## GaS (R3m): finding the number of layers that gives a chosen minimum direct gap

The question here is at which number of layers the minimum direct gap of GaS (R3m) reaches 1.888 eV, within 0.040 eV. We answer it with PBE+D3(BJ) calculations in VASP 6.6.1. Only the settings 1, 2, 3 and 4 layers were available for the runs.

The initial setting is 1 layer, and it gives 2.756 eV. With the first run at the extreme setting and its value too high, there is no room to move outward. The search proceeds with 2 layers and obtains 2.223 eV.

The change was in the right direction but too small, so we go on to 3 layers and obtain 1.981 eV. Going further in the same direction, to 4 layers, gives 1.860 eV. This lies within the tolerance, which completes the search.

The complete set of runs, in order of execution, is given in the table that follows.

| layers | minimum direct gap (eV) |
|---|---|
| 1 | 2.756 |
| 2 | 2.223 |
| 3 | 1.981 |
| 4 | 1.860 |